The aim is to find which of 11 crystals that contain magnesium has a Young's modulus of 144.53 GPa, within 9.00 GPa. The Young's modulus is calculated with r2SCAN in the unnamed plane-wave code, one candidate at a time.

Earlier calculations provide the volumes per atom below for the candidates.

```
candidate	volume per atom (Å³)
MgSnN2 (P3m1)	14.03
Mg2GaAgSe4 (I-42m)	25.59
MgSe (rock salt)	20.48
MgS (rock salt)	17.61
Mg6TeSe5 (C2/m)	21.47
MgO (rock salt)	9.29
Ca2Mg4TeS5 (C2/m)	20.83
Mg3Te2Se (Immm)	24.38
MgGeO3 (R-3)	9.70
Mg4TiSiO8 (F-43m)	9.95
MgCd5SeS5 (P31m)	25.48
```

Earlier results for crystals that contain magnesium show that those with a larger volume per atom mostly have a lower Young's modulus, which guides the choice.

First, MgO is calculated: 319.30 GPa.

This is too high, so a crystal with a larger volume per atom is next: Mg6TeSe5, at 21.47 Å³. It gives 105.17 GPa.

Linear estimation from the last two results suggests a volume per atom near 19.23 Å³. Among the remaining crystals, MgSe with 20.48 Å³ is closest and gives 113.17 GPa.

A straight line through the last two results puts the target at a volume per atom of about 16.60 Å³. Of those left, MgS comes nearest (17.61 Å³) and gives 139.21 GPa.

This crystal satisfies the target within tolerance and is the one sought.